At which strain along [0001] under uniaxial stress does the volume per atom of NaNbSeS (P-6m2) reach 17.98 Å³, within 0.01 Å³? Calculations with LDA in VASP answer this. The search is limited to the settings -2.25, -1.5, -0.75 and 0 %, since runs are possible there and nowhere else.

At 0 %, the first value is 18.14 Å³.

The current result is too high, and stretching a crystal usually gives it more volume. The search therefore continues with -1.5 %, which gives 17.98 Å³.

This result is close enough to the target, so no further run is needed.